At which pressure does the lattice parameter c of SrBi2O6 (P-31m) come to 5.009 Å, within 0.020 Å? Calculations with PBEsol, run in VASP, are used to find out. Results can only be obtained for 0, 2.5, 5 and 7.5 GPa.

A first run at 5 GPa yields 5.104 Å. At this stage the result is too high. It is known that pressure usually shortens the lattice parameters, so the search moved to 7.5 GPa, which gave 5.002 Å. That is close enough to the target of 5.009 Å, and the search stops after two runs.